Using PBE in ABINIT, I searched for the biaxial strain in the (0001) plane at which the calculated Fermi velocity of TiMoN2 (P-3m1) equals 3.304 ×10⁵ m/s to within 0.008 ×10⁵ m/s. Calculations can be carried out only at the following settings: 0, +0.5, +1 and +1.5 %.

I started the search at 0 %, which gave 3.357 ×10⁵ m/s.

Starting from an extreme setting gave a value that was too high. With every remaining setting on one side, +0.5 % was tried next, and the result was 3.302 ×10⁵ m/s. The result agrees with the target within the tolerance, and the search was complete after two runs.